Calculations with HSE06@PBE in GPAW are used to determine the strain along [001] under uniaxial stress at which GeSnO4 (I-4m2) has a minimum direct gap of 3.19 eV, to within 0.01 eV. Structural relaxation had been carried out beforehand with PBE, and these structures were used without change. It should be kept in mind that the calculations were restricted to -1.2, 0, +1.2 and +2.4 %.

The first run, at +1.2 %, gives 3.10 eV. That falls short of the target. To learn which way the value moves, a second run is made at +2.4 %, yielding 3.00 eV. A linear estimate from the last two results places the target near +0.1 %. We therefore run at 0 %, the closest available setting, and obtain 3.20 eV. The value falls within the tolerance, and the search stops here, having used three runs.